**How to find the biaxial strain in the (001) plane that gives Cr2CoSe4 (C2/m) a wanted density of states near the Fermi level**

Using OFR2 in VASP, we calculate the density of states near the Fermi level of Cr2CoSe4 (C2/m) at several settings of the biaxial strain in the (001) plane, looking for the one that gives 0.370 states/eV per atom within 0.004 states/eV per atom. Before these calculations, the crystal structures had been relaxed with a different method, PBEsol. Runs are available at -1.5, 0, +1.5 and +3 % and at no other settings.

The first run, at 0 %, gives 0.315 states/eV per atom. That is too low. With one run we cannot yet tell which way to go, so we try +1.5 % next and get 0.343 states/eV per atom.

Drawing a straight line through the last two results, we expect the target near +2.9 %. We run at +3 %, the closest setting we can use, and get 0.369 states/eV per atom. We are now close enough to the target of 0.370 states/eV per atom, and the search is complete after three runs.